Finding a crystal with the required longitudinal speed of sound among crystals that contain nickel

Task: among 12 crystals that contain nickel, identify one whose longitudinal speed of sound is 6.851 km/s to within 0.070 km/s. The longitudinal speed of sound is obtained with PET-OMat-S calculations in UPET, one crystal at a time.

The table gives the known mean atomic mass of each candidate.

\begin{tabular}{lrr}
\hline
candidate & structure & mean atomic mass (u) \\
\hline
Fe3Co3Ni2 & Pmmm & 58 \\
TiCoNi3Si10 & R3m & 38 \\
TaNiSi & half-Heusler & 89 \\
CoNi6Pt & P4/mmm & 76 \\
Mn9Ni2Pt & P4/mmm & 67 \\
CrNiB8 & C2/m & 20 \\
InCo2Ni & I4/mmm & 73 \\
Ti2NiPdSi4 & Pm & 47 \\
CoNi6PdSi4Ge4 & Cm & 58 \\
Fe2CoNiB2 & Fmm2 & 42 \\
Fe7Ni2W & Amm2 & 69 \\
Mn3FeNi4 & P4/mmm & 57 \\
\hline
\end{tabular}

Among crystals that contain nickel, a higher mean atomic mass has mostly gone with a lower longitudinal speed of sound in earlier results, and we use this to choose.

Starting with CrNiB8, the calculated longitudinal speed of sound is 10.139 km/s. Since the value exceeds the target, we choose a higher mean atomic mass: Fe3Co3Ni2 (58 u), which gives 5.408 km/s. Linearly, the target corresponds to a mean atomic mass of about 46 u. Among the remaining crystals, Ti2NiPdSi4, with 47 u, is nearest. It gives 6.146 km/s. A linear estimate from the last two results gives a mean atomic mass of roughly 36 u. The closest remaining candidate is TiCoNi3Si10, at 38 u, which gives 6.818 km/s. This crystal therefore meets the requirement, which ends the search.